## Finding the shear strain between [010] and [001] that gives BaTiO3 (Amm2) the wanted band gap

At which shear strain between [010] and [001] does the band gap of BaTiO3 (Amm2) reach 1.81 eV, within 0.01 eV? We answer this with calculations using PBEsol in SIESTA. For this question, the runs are limited to 0, +1.5, +3 and +4.5 %. Other settings cannot be computed here.

The calculation at 0 % comes first and gives 2.04 eV.

Here is what we know so far: the first run used the end of the range, and its value is too high. The remaining settings all lie on one side of it. Trying +1.5 % next, we get 1.96 eV.

With a straight line through the two latest results, we expect the target near +4.3 %. The nearest setting we have is +4.5 %, and there we get 1.79 eV.

The target lies between the results at +1.5 % and +4.5 %, so the next run is at +3 %, which lies between them. It gives 1.81 eV.

That is close enough to the target of 1.81 eV, so the search stops here after four runs.